We search 12 crystals that contain tungsten for a formation energy of 0.36 eV/atom within 0.02 eV/atom, calculating each candidate separately with MACE-MPA-0 in MACE 0.3.16.

The table below shows the volume per atom of each candidate, as found in earlier calculations.

\begin{tabular}{lrr}
\hline
candidate & structure & volume per atom (Å³) \\
\hline
TaNbWC3 & Imm2 & 11.06 \\
ZrHfW2N4 & P-6m2 & 10.97 \\
TiCr2WC2 & P4mm & 10.84 \\
VWSi4 & F222 & 13.08 \\
Ta2Al12WMo & Pmmm & 14.92 \\
VW2Si4Ge2 & Cm & 13.86 \\
CrW2As2C & Amm2 & 13.99 \\
AlCo2W & P4/mmm & 12.29 \\
Ta5W3C8 & R-3m & 10.91 \\
NiW3 & Cu3Au type & 14.61 \\
PtIrRuW & Pmm2 & 14.76 \\
Al2W & P6\_3/mmc & 17.17 \\
\hline
\end{tabular}

This trend holds for crystals that contain tungsten in earlier results: as the volume per atom gets larger, the formation energy mostly gets higher. It guides which candidate comes next.

For PtIrRuW, the first candidate, the calculation yields -0.17 eV/atom. To raise the value, the next candidate is Al2W, with a larger volume per atom of 17.17 Å³. It gives 0.37 eV/atom. That matches the target of 0.36 eV/atom within the tolerance, and the search ends after two runs.